### Finding the biaxial strain in the (001) plane that gives Sc2InN3 (I4/mmm) a chosen band gap

The task is to find the biaxial strain in the (001) plane at which the band gap of Sc2InN3 (I4/mmm) reaches 1.429 eV, within 0.005 eV. We answer this with mBJ calculations in VASP. We did not relax the structures with the same method: that step was done with PBE. In this workflow the setting can take the values -1.5, -1, -0.5 and 0 % and nothing in between.

The first run, at 0 %, gives 1.489 eV. With the first result too high and the first setting already at the edge of the range, there is only one direction left to search. Running -0.5 % next gives 1.458 eV. A straight line through the last two runs reaches the target at about -0.97 %. The nearest setting available is -1 %, which gives 1.427 eV. Since this is close enough to 1.429 eV, within the tolerance, no further runs are needed. The search took three runs in total.